Which of 12 crystals of four elements has a shear modulus of 109.0 GPa, to within 4.0 GPa? To find out, the shear modulus is calculated for one candidate at a time with PET-OMat-S+D3(BJ) in UPET. Here are the candidates alongside their volume per atom, as found in earlier calculations.

<table>
<tr><th>candidate</th><th>volume per atom (Å³)</th></tr>
<tr><td>HfSnSe3S (P3m1)</td><td>24.2</td></tr>
<tr><td>ZnAlInSe4 (I-4)</td><td>25.0</td></tr>
<tr><td>TiSn2Se5S (P3m1)</td><td>23.7</td></tr>
<tr><td>Ga4In4Se5S3 (P3m1)</td><td>25.7</td></tr>
<tr><td>AlGaIn3Sb5 (Cm)</td><td>32.4</td></tr>
<tr><td>Cs6ZnSnTe6 (Cm)</td><td>47.9</td></tr>
<tr><td>WMo2Te3Se3 (Cm)</td><td>21.8</td></tr>
<tr><td>Cs2Ca2BrCl5 (I4/mmm)</td><td>32.3</td></tr>
<tr><td>Sc6AlInN8 (Pmmm)</td><td>11.1</td></tr>
<tr><td>SiGeSn4C4 (I-4)</td><td>16.5</td></tr>
<tr><td>CsNaPb2Br6 (P4/mmm)</td><td>42.4</td></tr>
<tr><td>Li2TaSbO6 (R3)</td><td>10.5</td></tr>
</table>

For crystals of four elements, past results indicate that the volume per atom and the shear modulus tend to move in opposite directions. A larger volume per atom therefore points to a lower shear modulus, which informs the next choice. The search opens with Cs2Ca2BrCl5, and the result is 13.8 GPa. Since the value is below the target, a crystal with a smaller volume per atom comes next. Li2TaSbO6, whose volume per atom is 10.5 Å³, yields 108.9 GPa. This is the crystal being sought, so the search ends here.